## Al2GaInSb3As (Pm): choice of strain along [010] under uniaxial stress for a target minimum direct gap

At what strain along [010] under uniaxial stress does the minimum direct gap of Al2GaInSb3As (Pm) reach 0.414 eV, within 0.004 eV? Calculations with r2SCAN+rVV10 in VASP answer this. All calculations start from structures that had been relaxed with r2SCAN. No setting other than -2, -1, 0, +1 and +2 % is open for a run.

First run: 0.396 eV at 0 %. The value lies below the target. A second point is needed. At +2 %, the result is 0.427 eV. By a straight line through the last two results, the target lies at about +1.2 %. +1 % is the nearest setting that can be used. It gives 0.414 eV. That is within the allowed distance from 0.414 eV. The search is complete.